What biaxial strain in the (100) plane gives ReSb4 (P-1) the volume per atom we want?

The question here is which biaxial strain in the (100) plane brings the volume per atom of ReSb4 (P-1) to 26.40 Å³, within 0.03 Å³. We answer it with PBEsol calculations in VASP. The possible settings are -1, -0.5, 0, +0.5 and +1 %. Runs at other values are not an option.

We start at -0.5 % and get 25.86 Å³.

The value so far is too low. Since stretching a crystal usually gives it more volume, the next setting to try is 0 %, which gives 26.03 Å³.

The linear estimate from the last two runs is about +1.09 %. The nearest setting to that is +1 %, and the run there gives 26.39 Å³.

That is close enough, and the search ends.

The table below lists every run described above, in the order in which they were made.

<table>
<tr><th>strain (%)</th><th>volume per atom (Å³)</th></tr>
<tr><td>-0.5</td><td>25.86</td></tr>
<tr><td>0</td><td>26.03</td></tr>
<tr><td>1</td><td>26.39</td></tr>
</table>